Target volume per atom of TaC (rock salt): determination of the share of Ta replaced by V

Target: a volume per atom of 9.61 Å³ for TaC (rock salt), within 0.10 Å³, set by share of Ta replaced by V. Runs use PET-MAD-S 1.6 in UPET. Calculations are available only at 0, 25, 50, 75 and 100 %.

The first run, at 100 %, gives 8.90 Å³. The first run used an extreme setting and gave a value that is too low, which leaves settings on one side only. The next is 50 %, giving 10.18 Å³. The last two runs, joined by a straight line, reach the target at about 72 %. The run at 75 %, the nearest setting, yields 9.63 Å³. The result is within the tolerance, so the search stops here, after three runs.